The task: find the biaxial strain in the (0001) plane at which Ru (hcp) has a volume per atom of 13.59 Å³, within 0.02 Å³. We use EAM in LAMMPS for each run. The calculations can be done at -1, -0.5, 0, +0.5 and +1 %. No other settings are available.

The first try is at +0.5 %, and it gives 13.71 Å³.

With the value too high, we look to what we know: stretching a crystal usually gives it more volume. This points to −0.5 %, which gives 13.50 Å³.

From the last two runs, a linear estimate puts the target at about −0.07 %. We take 0 %, the closest available. It gives 13.58 Å³.

This is close enough to the target of 13.59 Å³, and we stop after three runs.